### Exercise: tuning the density of PtRh (R-3m) through the biaxial strain in the (10-10) plane

Our target is a density of 18.047 g/cm³ for PtRh (R-3m), with a tolerance of 0.030 g/cm³. The quantity to vary is the biaxial strain in the (10-10) plane. Calculations are done with PBEsol in VASP. Runs are possible only at the settings -4.5, -3, -1.5 and 0 %.

The first run is at 0 %. It gives 17.345 g/cm³. The value so far is too low. We know that stretching a crystal usually lowers its density. This tells us which side to search. The next setting is -1.5 %, and it gives 17.604 g/cm³. We draw a straight line through the last two results. It meets the target near -4.1 %. We run at -4.5 %, the closest setting, and get 18.033 g/cm³. The result agrees with the target 18.047 g/cm³ within the tolerance. We stop after three runs.